For NbP (WC type), I look for the thickness of a film with (11-20) faces at which the surface energy comes to 2.35 J/m², within 0.01 J/m², using r2SCAN in GPAW 26.7.0. The available runs cover 4.9, 6.6, 8.2 and 9.9 Å, with nothing in between.

I start at 6.6 Å and get 2.43 J/m².

The value is too high. With only one run I cannot tell the direction, so I try 8.2 Å next and get 2.45 J/m².

The last step goes the wrong way, so I try 4.9 Å, on the other side. It gives 2.35 J/m².

That is within the tolerance, and the search stops here.